For SiC (zinc blende), the aim is a minimum direct gap of 5.529 eV, within 0.006 eV. The question is what biaxial strain in the (001) plane gets there, and G0W0@PBEsol calculations in VASP answer it. These values rest on structures that had already been relaxed with a different method, PBE. Not every setting is open to calculation. Runs can be carried out at -2.4, -1.2, 0, +1.2 and +2.4 % only.

The search opens at 0 %, with a result of 5.585 eV. The value is above the target. With a single point the direction is unclear, so the next run is at -2.4 %, giving 5.592 eV. The last step went the wrong way, so the next run is on the other side, at +2.4 %. It gives 5.472 eV. The runs at 0 % and +2.4 % enclose the target, so the search moves to +1.2 %, between them, where the value is 5.528 eV. That meets the target within the tolerance, so no further runs are needed.